The task is to find the biaxial strain in the (10-10) plane that brings the strain normal to the plane of Zr3Hf2C5 (R-3m) to 0.42 % within 0.05 %. To this end, calculations were performed with PBE in VASP 6.6.1. It should be noted that results can be obtained only at -1, -0.5, +0.5 and +1 %.

The initial run was made at -0.5 % and produced 0.26 %. Because a crystal that is stretched in a plane usually gets thinner across it, a value that is too low indicates which side of the range to pursue. The run at -1 % was chosen on that basis and yields 0.52 %. The available settings do not permit a result within the tolerance. The results for -1 % and -0.5 %, which are adjacent, bracket the target of 0.42 % without either falling inside the tolerance. The setting -1 % comes nearest, with 0.52 %, and linear interpolation gives an estimate of about -0.81 % for the target.